Here is our question. At which pressure does the minimum direct gap of GaInP2 (R3m) reach 1.773 eV, within 0.010 eV? We answer it with HSE06@PBE calculations in GPAW. The crystal structures were relaxed before these calculations. This was done with another method, PBEsol. Only the following settings can be chosen for a run: 0, 1.5, 3 and 4.5 GPa.

At 1.5 GPa, the first calculation yields 1.587 eV. The result is below the target. We do not yet know the direction to move. We try 3 GPa and get 1.687 eV. From the last two runs, a linear estimate gives about 4.3 GPa. The nearest available setting is 4.5 GPa. It yields 1.777 eV. We have hit the target within the tolerance. The search is over.